We determine the share of Si replaced by As for which the lattice parameter b of Ta3WSi2 (C2) equals 6.1242 Å within 0.0004 Å, and we do so by running PBE calculations in VASP. Our runs are limited to the settings 0, 8.33, 12.5 and 25 %.

The first run, at 0 %, gives 6.1281 Å. I start at one end of the range, and the result is too high. This leaves settings on one side only. With 12.5 %, the value becomes 6.1234 Å. Since the results at 0 % and 12.5 % bracket the target, we choose 8.33 %, which lies between them, and obtain 6.1244 Å. The result falls within the tolerance, so no further run is needed. An interpolation between the runs gives about 9.16 % as the setting for exactly 6.1242 Å.